### Search among crystals of four elements for a given shear modulus

Which of 12 crystals of four elements has a shear modulus of 21.4 GPa, within 4.0 GPa? The shear modulus is calculated with PBEsol in Quantum ESPRESSO, one candidate at a time.

Earlier calculations give the following mean nearest-neighbour distance for the candidates.

| candidate | structure | mean nearest-neighbour distance (Å) |
|---|---|---|
| CaScSiH | P-6m2 | 2.356 |
| HfSi4GeN8 | F-43m | 1.897 |
| Ca4SbAsO | I4mm | 2.598 |
| AlGaB2P4 | P-42m | 2.105 |
| Li2MgGeO4 | C2/m | 1.963 |
| MgTaVO6 | Cm | 1.817 |
| LaAlPbO4 | I4mm | 2.092 |
| BaSrHN | Cm | 2.613 |
| BaGe2PbO6 | Fm-3m | 2.101 |
| MgZnHgS3 | P3m1 | 2.401 |
| Al2InAs2N | I-4m2 | 2.254 |
| ScInSi2O7 | C2 | 1.718 |

Earlier results show a pattern for crystals of four elements. Those with a larger mean nearest-neighbour distance mostly have a lower shear modulus, which guides the next pick.

First: Ca4SbAsO, with a shear modulus of 37.4 GPa.

Too high, so next is BaSrHN, with its larger mean nearest-neighbour distance (2.613 Å). It comes out at 23.0 GPa.

With this result the search is complete: this crystal meets 21.4 GPa.